At which biaxial strain in the (11-20) plane does the density of Fe3N (P6_322) reach 7.42 g/cm³, within 0.02 g/cm³? I answer this question with MACE-MPA-0 calculations in MACE. I can only run the calculation at the following settings: -2, -1, 0, +1 and +2 %.

My first run is at 0 %. The result is 7.37 g/cm³. My result is too low at this point. Since stretching a crystal usually lowers its density, the next setting should be -1 %. It gives 7.45 g/cm³. The search ends without a match. -1 % and 0 % are neighbouring settings whose results bracket 7.42 g/cm³, yet both miss the tolerance. I report -1 % as the closest, at 7.45 g/cm³, and a linear interpolation puts the target near -0.6 %.